The question is at which uniaxial strain along x the energy above the undeformed crystal of SiO2 (rutile) reaches 6.2 meV/atom, within 0.4 meV/atom. This can be answered with calculations using LDA in the unnamed code. Runs can be set up at +0.6, +1.2, +1.8, +2.4 and +3 %, but not at any setting other than these.

At +1.8 % the result is 3.4 meV/atom. The value so far is too low. Since the energy rises as the crystal is deformed further, the next setting to try is +3 %, which gives 9.2 meV/atom.

With the target between the values at +1.8 % and +3 %, the next setting is +2.4 %. The result is 6.0 meV/atom. That counts as a match for the target, and the search is finished after three runs.